We ask at which strain along [0001] under uniaxial stress the volume per atom of MgGeN2 (P3m1) reaches 12.47 Å³, within 0.01 Å³. PET-OMat-S calculations in UPET answer this. Calculations are available only at -1.6, -0.8, 0, +0.8 and +1.6 %.

Run one uses −1.6 % and gives 12.21 Å³. So far the value is too low. The next setting is 0 %, chosen because stretching a crystal usually gives it more volume. It gives 12.33 Å³.

A linear estimate from the last two runs gives about +1.87 %. We run at +1.6 %, the closest setting, and obtain 12.47 Å³. The target is reached within the tolerance. In total, three runs were made.